## Finding the pressure that gives GaAlAs2 (P3m1) the wanted lattice parameter c

We look for the pressure at which GaAlAs2 (P3m1) has a lattice parameter c of 13.343 Å, within 0.006 Å, and run PBE calculations in GPAW to find it. We pick the answer from 0, 0.5, 1, 1.5 and 2 GPa, because those are the only settings we can run.

The first run, at 1 GPa, gives 13.279 Å. So far the result is too low. We know that pressure usually shortens the lattice parameters, so the next run uses 0.5 GPa and gives 13.311 Å.

A straight line through the last two points meets the target at roughly 0.00 GPa. At 0 GPa, the nearest setting, we get 13.344 Å. With this result inside the tolerance, the search is complete.

For reference, the next table shows each run from this page in the order in which it was made.

| pressure (GPa) | c (Å) |
|---|---|
| 1 | 13.279 |
| 0.5 | 13.311 |
| 0 | 13.344 |